This study addressed the shear strain between [110] and [001] required for a minimum direct gap of 7.382 eV in C (diamond), within 0.050 eV. The minimum direct gap was calculated with G0W0@PBE using VASP. The crystal structures had been relaxed with PBEsol before these calculations. Only the settings 0, +1.8, +3.6 and +5.4 % were available for the calculations.

A first calculation was performed at +5.4 % and yielded 6.390 eV. With the first result too low at an end of the available range, all remaining candidates lay on a single side. +3.6 % was tried next and gave 6.736 eV.

A linear estimate based on the last two runs gave about +0.2 %, and the next calculation was made at the nearest setting, 0 %. It gave 7.376 eV. The target of 7.382 eV was thus met within the tolerance, and no further runs were made.